Question: which biaxial strain in the (0001) plane brings the density of Mg3Te2Se (P3m1) to 3.70 g/cm³, within 0.01 g/cm³? Method: PBEsol in VASP. Only -1, -0.5, 0, +0.5 and +1 % can be used as settings.

Starting at 0 % gives a value of 3.65 g/cm³. A value that is too low calls for a change of setting. It is known that stretching a crystal usually lowers its density. This points to -1 %. With -1 %, the value is 3.70 g/cm³. That is within the allowed distance from 3.70 g/cm³. The search is complete.